Locating a prescribed ionisation energy among films with (11-20) faces

This section reports on a search among 13 films with (11-20) faces for one with an ionisation energy of 5.966 eV, with a tolerance of 0.050 eV. Each candidate is calculated in turn with rev-vdW-DF2 in CP2K 2026.2. Before the present calculations, PBEsol had been used to relax the crystal structures. Earlier calculations provide the band gap for every candidate, as set out in the following table.

```
candidate          crystal structure             film  band gap (eV)
MgSnN2(11-20)                   P3m1            6.8 Å          0.504
In5As2P3(11-20)                  R3m            8.4 Å          1.059
Al2GaAs2P(11-20)                P3m1            5.9 Å          0.348
Al3InSb3As(11-20)                R3m           13.0 Å          0.370
CaScTlN2(11-20)                  R3m            3.4 Å          0.861
CdHgTeSe(11-20)                  R3m            6.7 Å          0.874
Zn3Hg2S5(11-20)                  R3m            3.9 Å          1.993
Cd2SeS(11-20)                    R3m            4.2 Å          1.982
Al2SbAs(11-20)                  P3m1            8.4 Å          1.325
Zn3CdHgS5(11-20)                 R3m            5.9 Å          1.787
Al2AsP(11-20)                    R3m           11.8 Å          1.128
SiGe3Sn2(11-20)                 P3m1  8.4 Å, H-capped          0.969
ZnSnSbAs(11-20)                  R3m            8.5 Å          0.237
```

For films with (11-20) faces, a larger band gap has mostly been accompanied by a higher ionisation energy in earlier results. This relation is used to direct the search.

1. The search started from CaScTlN2(11-20), for which the calculated ionisation energy is 3.257 eV.
2. The last result is too low, so a crystal with a larger band gap was taken next: Zn3Hg2S5(11-20), with a band gap of 1.993 eV. It gave 5.947 eV.

This identifies the crystal sought, and no further candidates need to be examined.